Among 9 crystals of space group Pn-3m that contain silicon, we look for one with a volume per atom of 26.1 Å³ within 0.7 Å³, calculating the volume per atom with PBE in VASP for one candidate at a time. For all candidates, the mean atomic mass is known in advance, as the following table shows.

```
candidate,mean atomic mass (u)
SiB2,17
Si2N,23
TaSi2,79
SiGe2,58
Si2Se,45
Ti2Si3,36
SiO2,20
HfSi2B2,51
Ga2Si,56
```

Earlier results for crystals of space group Pn-3m that contain silicon show that those with a higher mean atomic mass mostly have a larger volume per atom. This guides the choice of candidates.

The search starts at Ti2Si3, whose volume per atom is 20.2 Å³. The result is too low. A higher mean atomic mass points to Ga2Si, with 56 u, and the calculation gives 26.4 Å³. The result matches the target within the tolerance, which identifies this crystal as the one sought.